We used the unnamed code with r2SCAN to work out which biaxial strain in the (001) plane gave Cu2ZnSnS4 (I-4) a maximum zone-centre phonon frequency without LO shift of 327 cm⁻¹, allowing 1 cm⁻¹ either way. Only the settings 0, +1.2, +2.4 and +3.6 % are admissible for the calculations.

To begin with we ran at +2.4 %, and the result was 333 cm⁻¹.

That was too high, and from one run we could not tell which way to move, so we ran a second one at +1.2 %. It gave 338 cm⁻¹.

Joining the last two results with a straight line pointed to about +3.8 % for the target. The run at +3.6 %, the nearest available setting, gave 328 cm⁻¹.

That fell inside the tolerance, and we were done after three runs.